One of 11 crystals that contain palladium is to be found whose maximum atomic spin moment is 0.83 μB, to within 0.10 μB. PBE calculations in Quantum ESPRESSO treat one candidate at a time. Each candidate's density of states near the Fermi level, as found in earlier calculations, is given in the table.

| candidate | DOS within 0.2 eV of the Fermi level (states/eV per atom) |
|---|---|
| FeCoPd (I4mm) | 0.8 |
| FePdRh2 (P4mm) | 1.4 |
| Ni2Pd (I4/mmm) | 1.7 |
| Fe2CoNi3Pd2 (Pmm2) | 0.7 |
| Fe2CoNi4Pd (C2/m) | 0.8 |
| Ni3Pd2 (R-3m) | 1.7 |
| MnFe3Co2Pd2 (P4mm) | 0.6 |
| Fe2CoPd (R3m) | 0.9 |
| CoNi2Pd (F-43m) | 1.4 |
| FeCoPd2 (Cmmm) | 0.9 |
| FePd3 (Fm-3m) | 0.7 |

The choice uses a trend from earlier results for crystals that contain palladium: where the density of states near the Fermi level is higher, the maximum atomic spin moment is mostly smaller.

The first candidate is FeCoPd2. Its maximum atomic spin moment comes out as 3.11 μB. Too high, so next a crystal with a higher density of states near the Fermi level: Ni2Pd, at 1.7 states/eV per atom. It gives 0.78 μB. This is the crystal sought, and the search stops here after two runs.